Task: among 13 crystals that contain selenium, find one with a band gap of 1.602 eV, within 0.070 eV. I compute one candidate at a time, using revPBE+D3 in SIESTA. The mean atomic mass of each candidate is already known:

| candidate | mean atomic mass (u) |
|---|---|
| ZnSe (wurtzite) | 72 |
| MgZn2Te2Se (P3m1) | 82 |
| Mg3Cd4HgSe8 (Pm) | 85 |
| ZnSe (zinc blende) | 72 |
| HgSe (wurtzite) | 140 |
| Cd3SeS2 (Imm2) | 80 |
| Hg3SeS2 (Imm2) | 124 |
| HgSe (zinc blende) | 140 |
| Zn3CdSe4 (Pm) | 78 |
| ZnBe2CdTe2Se2 (Cm) | 76 |
| MgHg2Te2Se (P3m1) | 127 |
| Zn3TeSeS (P3m1) | 72 |
| InCuSe2 (I-42d) | 84 |

Earlier results for crystals that contain selenium show that those with a higher mean atomic mass mostly have a smaller band gap. I use this to choose candidates. Starting with ZnSe (zinc blende): 1.701 eV. That is above the target. Next is ZnBe2CdTe2Se2, with a higher mean atomic mass of 76 u. Result: 1.637 eV. This crystal meets the target. Done after two runs.